## Selecting a crystal from point defects in crystals that contain aluminium by its substitution energy

Here 15 point defects in crystals that contain aluminium are screened for a substitution energy of −1.041 eV, within 0.100 eV. The substitution energy of each candidate is computed separately with PET-OMAD-S in UPET 0.3.1. The table below lists the change in volume per atom for each candidate. The values come from earlier calculations.

```
candidate    crystal structure                                                              defect  change in volume (%)
Al2Ga3SbAs4                R3m                                          Si-doped, cell of 30 atoms                  −0.3
Al6As5P                     Pm                                          Mg-doped, cell of 24 atoms                   1.7
Ga3AlAs4                 P-43m                                          Cd-doped, cell of 32 atoms                   1.3
Al4AsP3                    R3m                                           S-doped, cell of 32 atoms                  −1.0
ZrAlNi                   P-62m                                          Hf-doped, cell of 27 atoms                  −0.2
Al2Cu                    P-3m1  Ga-doped, +2% biaxial strain in the (0001) plane, cell of 27 atoms                   0.0
La2Al6AgAu                P4mm                                          Cd-doped, cell of 30 atoms                   1.0
Ba3Al3Ga2             P6_3/mmc                                          Li-doped, cell of 32 atoms                   0.8
Nb4Al2CN                 P-3m1                                          Ti-doped, cell of 32 atoms                  −0.4
Ti3AlC                   Pm-3m                                          Ga-doped, cell of 40 atoms                  −0.2
AlGa2P3                   P3m1                                          Sn-doped, cell of 24 atoms                   2.0
Al2SbAs                  P-4m2                                          In-doped, cell of 32 atoms                   1.1
Al3InO6                     R3                                          Ge-doped, cell of 40 atoms                   0.6
Al8CuPt3                  Cmmm                                          Ga-doped, cell of 24 atoms                   0.1
Al2O3                     C2/m                                          Ga-doped, cell of 30 atoms                   1.1
```

Earlier results for point defects in crystals that contain aluminium point to a relation between change in volume per atom and substitution energy. A larger change in volume per atom mostly comes with a higher substitution energy. The search is guided by this relation.

The search starts with Ga-doped Al2Cu, which gives 0.079 eV. The result is above the target. The next candidate, Ti-doped Nb4Al2CN, has a smaller change in volume per atom of −0.4 % and gives −0.564 eV. Line through the last two results: change in volume per atom ≈ −0.7 %. Nearest candidate left is S-doped Al4AsP3 at −1.0 %. It gives −1.005 eV. The target was −1.041 eV, and this result lies within the tolerance. This crystal is therefore the one that was sought.